For LiZnF3 (Cmcm), we vary the pressure until the mean nearest-neighbour distance matches 1.97 Å to within 0.01 Å, calculated with PBE in VASP. No setting other than 0, 4, 8 and 16 GPa can be sampled.

A first calculation at 0 GPa returns 2.02 Å. 8 GPa is chosen next because the value is too high and pressure usually brings the atoms closer together. This run gives 2.00 Å. From a straight line through the last two runs, the target lies near 20.0 GPa. Running at the nearest setting, 16 GPa, yields 1.97 Å. No further adjustment is required, as this result meets the tolerance.